This search covered 9 crystals of space group P-4m2 and sought a lattice thermal conductivity at 300 K of 18.0 W/(m K), within 2.0 W/(m K). Each candidate was calculated individually with PET-MAD-S 1.6 using UPET. Prior calculations supplied the transverse speed of sound for the candidates, which is tabulated as follows.

| candidate | transverse speed of sound (km/s) |
|---|---|
| YGaN2 | 2.83 |
| TiSnC2 | 3.33 |
| AlInAs2 | 2.57 |
| ScInN2 | 3.09 |
| Cd2SeS | 1.70 |
| AlInP2 | 3.17 |
| ScAlN2 | 4.51 |
| CdZnS2 | 2.25 |
| InBN2 | 3.96 |

For crystals of space group P-4m2, earlier results indicated that the lattice thermal conductivity at 300 K was mostly higher when the transverse speed of sound was higher. The choice of candidates followed this trend.

The calculation for Cd2SeS, the first candidate, yielded 9.3 W/(m K). Since the value fell short of the target, the next candidate was chosen with a higher transverse speed of sound. The calculation for CdZnS2 (2.25 km/s) yielded 13.5 W/(m K). A straight line through the last two results placed the target at a transverse speed of sound of about 2.84 km/s. Of the remaining candidates, YGaN2 came closest, with 2.83 km/s, and gave 30.2 W/(m K). From a straight line through the two latest results, the target was expected near a transverse speed of sound of 2.41 km/s. We therefore calculated AlInAs2, with 2.57 km/s, and obtained 25.6 W/(m K). The search terminated after four runs without identifying the wanted crystal. Its transverse speed of sound was constrained by the results and the guiding rule to lie between 2.25 km/s and 2.57 km/s, yet the untried candidates all lay outside this range. The result closest to it was 13.5 W/(m K), obtained for CdZnS2.